One at a time, 11 crystals of four elements are calculated with rSCAN in VASP until one shows a minimum direct gap of 1.971 eV, within 0.090 eV. Structural relaxation preceded these calculations and was done with r2SCAN. The following table gives the known mean atomic mass of each candidate.

```
candidate     structure  mean atomic mass (u)
SrCaZr2O6        P4/mmm                 40.61
Zn2HgTe2Se         P3m1                110.92
Al3Ga3AsP5         P3m1                 43.33
GaGe2SbTe5           Cm                108.30
CsLaSn2O6        P4/mmm                 60.52
ZrTiPb2O6        P4/mmm                 64.95
Zr3TiS2O6            Pm                 40.14
Ga3SbAsP           Imm2                 72.80
Mg3Zn2Cd3Se8         Pm                 73.29
AlInAg2Te4          I-4                108.49
Mg2ZnCdSe4         P3m1                 67.79
```

Since earlier results for crystals of four elements show a higher mean atomic mass mostly going with a smaller minimum direct gap, the candidates are chosen accordingly.

The first candidate is Ga3SbAsP, and its minimum direct gap comes out as 0.630 eV. That is too low, so a crystal with a lower mean atomic mass comes next: Zr3TiS2O6, whose mean atomic mass is 40.14 u. It gives 2.027 eV. Since this is within the tolerance of the target value, this crystal is the one that was looked for, found after two runs.